Searching among crystals that contain arsenic for a chosen band gap

Here we search 14 crystals that contain arsenic for a band gap of 1.94 eV, allowing 0.10 eV. The calculations use r2SCAN0 in VASP 6.6.1 and treat one candidate at a time. We take the crystal structures as relaxed earlier with PBE. The table below lists the mean atomic mass of each candidate, which is already known.

```
candidate             mean atomic mass (u)
Al3SbAs2 (Pm)                           59
Si3As4 (P-43m)                          55
Al2In3As2P3 (Cm)                        64
RbMg2AsS (I-4m2)                        48
GaBAs2 (R3m)                            58
Ga2AsP (P-4m2)                          61
AlGaIn2As4 (Pmm2)                       78
Ga3As2P (I-4m2)                         65
Li3ScMo2As2O14 (P-1)                    29
GaAlAs2 (R3m)                           62
Li3AlMo2As2O14 (P-1)                    28
RuAs2 (Pnnm)                            84
Li3GaMo2As2O14 (P-1)                    30
Ga4SbAsP2 (Pmm2)                        67
```

In earlier results for crystals that contain arsenic, crystals whose mean atomic mass is higher mostly have a band gap that is smaller. This gives us a reasonable order in which to try the candidates.

1. The first candidate is Li3GaMo2As2O14, and its band gap comes out as 5.42 eV.
2. We are above the target, and a crystal with a higher mean atomic mass comes next: AlGaIn2As4, at 78 u. Its result is 1.75 eV.
3. This is too low, so we turn to a crystal with a lower mean atomic mass: Ga4SbAsP2, whose mean atomic mass is 67 u. It gives 1.98 eV.

The result lies within the tolerance, which makes this the crystal sought. No further candidates need to be checked.